The task is to find the share of Te replaced by S at which GeTe (single layer) has a band gap of 1.891 eV, to within 0.030 eV. Calculations with GLLB-SC, performed in GPAW 26.7.0, provide the answer. Before the present calculations, all structures were relaxed with PBE. The setup permits calculations at 0, 16.7, 50 and 83.3 %, and no other values can be chosen.

Starting at 16.7 %, the value comes out as 1.573 eV.

The result falls short of the target. With only one run, the direction is not yet known, so 83.3 % is tried next, giving 1.994 eV.

The target is bracketed by the runs at 16.7 % and 83.3 %. A run at 50 %, which lies between them, gives 1.821 eV.

The search ends without a setting that meets the tolerance. Between the neighbouring settings 50 % and 83.3 % the result passes the target of 1.891 eV, yet both results lie outside the tolerance. The best available is 50 %, which gives 1.821 eV, and a straight-line estimate puts the target at about 63 %.